Target: a mean nearest-neighbour distance of 2.268 Å for Zr2CrB2 (P4/mbm), within 0.001 Å, set by biaxial strain in the (001) plane. Runs use PET-OMat-S in UPET. The accessible settings are limited to 0, +1, +2 and +3 %.

First run: 0 %, with 2.242 Å. With the value too low and given that stretching a crystal usually moves its atoms apart, the next run uses +2 %. It gives 2.260 Å. The last two runs, joined by a straight line, reach the target at about +2.9 %. The run at +3 %, the nearest setting, yields 2.268 Å. This meets the target within the tolerance, and no further runs are needed.